# ZnAu (CsCl type): pressure required for a given mean nearest-neighbour distance

Task: find the pressure at which ZnAu (CsCl type) has a mean nearest-neighbour distance of 2.6356 Å (tolerance 0.0040 Å). Method: PBEsol, in VASP. Runs can be made only at 0, 5, 10 and 15 GPa.

Starting at 0 GPa: 2.7102 Å. It is known that pressure usually brings the atoms closer together. With the value too high, the search moves to 10 GPa, which gives 2.6568 Å. The last two runs, joined by a straight line, put the target near 14.0 GPa. Run at 15 GPa, the closest available: 2.6357 Å. This is close enough to the target, and the search ends here after three runs.